## Tuning the volume per atom of SiGeSn2O8 (P2/m) by biaxial strain in the (001) plane

Target: a volume per atom of 10.736 Å³ ± 0.010 Å³ for SiGeSn2O8 (P2/m). Parameter varied: biaxial strain in the (001) plane. Method: PBE, the unnamed code. Calculations can be carried out at the following settings only: 0, +0.75, +1.5 and +2.25 %.

The first run is made at +1.5 % and gives 10.808 Å³.

The current result is too high. It is known that stretching a crystal usually gives it more volume, so the search moves to +0.75 %, where the value is 10.738 Å³. The value is within the tolerance, which ends the search after two runs.